Of 8 films that contain indium, the one whose electron affinity equals 2.62 eV to within 0.04 eV is to be identified. Calculations are done singly, with r2SCAN+rVV10 using the unnamed code. The geometries were not relaxed in these calculations but taken from an earlier relaxation with PBEsol. Earlier calculations provide the band gap for every candidate, as given in the following table.

```
candidate          crystal structure    film  band gap (eV)
AlInCu2O4(10-10)               P-3m1   8.0 Å           0.64
La2ScInO6(010)                P2_1/c  11.7 Å           3.30
In3AsPN(11-20)                  P3m1   4.0 Å           1.87
AlIn4As2P3(11-20)                R3m   6.2 Å           0.78
AlInAsP(11-20)                   R3m   4.1 Å           2.18
AlGaInSb2P(110)               C222_1  17.2 Å           0.95
GaIn3AsN3(11-20)                P3m1   5.4 Å           0.24
AlIn2Cu3O6(100)                 C2/m   5.1 Å           1.30
```

The choice is guided by a trend seen in earlier results for films that contain indium: where the band gap is larger, the electron affinity is mostly smaller.

Starting with GaIn3AsN3(11-20), the result was 4.70 eV.

As the value is too high, the search moved to a larger band gap, choosing AlInAsP(11-20) (2.18 eV). The calculation gave 3.62 eV.

The result exceeds the target. The next candidate is therefore La2ScInO6(010), whose band gap is larger at 3.30 eV. Its result was 2.62 eV.

This identifies the crystal in question, and no further candidates were examined.